I want to know at which biaxial strain in its plane the electron affinity of MoTe2 (single layer) comes to 3.911 eV, within 0.040 eV. To find out, I run PBE calculations in the unnamed code. The settings at which I am able to carry out runs are 0, +1.5, +3 and +6 %.

I begin at 0 %, which gives 3.791 eV.

My first run used a setting at the end of the range, and its value came out too low. Only settings on one side remain, so I try +1.5 % next, which gives 3.976 eV. Between the neighbouring settings 0 % and +1.5 % the result passes 3.911 eV, but neither of them comes within the tolerance. Of the two, +1.5 % is closer, giving 3.976 eV. If I draw a straight line between them, it meets the target at roughly +1.0 %.